The aim here is to find the strain along [0001] under uniaxial stress at which the mean nearest-neighbour distance of CaHClO (P6_3mc) equals 1.769 Å to within 0.001 Å. The calculations use PBE as implemented in VASP 6.6.1. Calculations are available only at 0, +0.8, +1.6 and +2.4 %.

At 0 %, the starting point, the value is 1.759 Å. It is known that stretching a crystal usually moves its atoms apart. Given a result that is too low, the search continued with +1.6 %, which gave 1.766 Å.

A straight line through the last two runs reaches the target at about +2.29 %. The nearest available setting is +2.4 %, which gives 1.769 Å. This lies within the tolerance, and the search ends after three runs.